At which biaxial strain in the (001) plane does the strain normal to the plane of Cd2Pb3Se5 (C2/m) reach −1.43 %, to within 0.10 %? Calculations with MACE-MPA-0 in MACE can answer that. Runs are possible at -2, -1, +1 and +2 %, and at no other settings.

To begin with, a calculation at −1 % yields 0.75 %.

The result so far is too high, and physics points the way: a crystal that is stretched in a plane usually gets thinner across it. Moving accordingly to +2 % gives −1.38 %.

Close enough: the search is complete.